Among 12 crystals of space group P3m1 that contain selenium, a crystal is sought whose band gap is 0.650 eV, within 0.100 eV. Each candidate is calculated in turn with LAK, using VASP 6.6.1. The crystal structures had been relaxed beforehand with a different method, PBEsol.

Each candidate's mean atomic mass is known beforehand and given in the table.

```
candidate    mean atomic mass (u)
MgZn5Te3Se3                  80.9
Mg3Zn5SeS7                   44.0
ZnCdTeSe                     96.1
ZrHfSiSe6                    85.7
Mg3Zn3Se5S                   58.0
Zn2SeS                       60.4
Cd5HgSeS5                    83.5
ZrHfGeSe6                    90.7
ZrHfSnSe6                    95.8
ZnPbSe2                     107.6
HgPbSe2                     141.4
HgPbSeS                     129.7
```

Within crystals of space group P3m1 that contain selenium, earlier data show that crystals with a higher mean atomic mass mostly have a smaller band gap. This is used to direct the search.

The calculation for Mg3Zn5SeS7, the first candidate, gives a band gap of 2.768 eV. This is too high, so a crystal with a higher mean atomic mass is taken next: ZnCdTeSe, whose mean atomic mass is 96.1 u. It gives 0.604 eV. This crystal fulfils the requirement. No further candidates are examined.